### Band gap of GaAlN2 (P3m1) as a function of biaxial strain in the (11-20) plane

We want the biaxial strain in the (11-20) plane that brings the band gap of GaAlN2 (P3m1) to 4.407 eV. A deviation of up to 0.010 eV is accepted. The runs use G0W0@PBE, in VASP. Before these calculations, each crystal structure had been relaxed with r2SCAN. Runs are only possible at -3, -2, -1 and 0 %.

Run one, at 0 %, returns 4.323 eV. The first setting was the outermost one available. Its value was too low. So the remaining choices all lie on one side. We try -2 % next and obtain 4.484 eV. Fit a straight line to the last two points. It meets the target at about -1.0 %. So the next run is at -1 %, the nearest setting, and gives 4.410 eV. That is close enough to 4.407 eV. The search stops after three runs.